Search over number of layers for a target band gap in Sn2SeS3 (Pm)

At which number of layers does Sn2SeS3 (Pm) reach a band gap of 0.866 eV, to within 0.020 eV? This is settled by PBEsol+D3(BJ) calculations run in GPAW. Relaxation of the structures was done separately, with PBE+D3(BJ), ahead of these runs. Runs can be done at 1, 2, 3 and 4 layers only.

At 3 layers, the first calculation returns 0.826 eV. The value lies below the target. Since one run cannot tell which direction helps, a second is made at 2 layers, with 0.875 eV. This meets the tolerance. Search finished.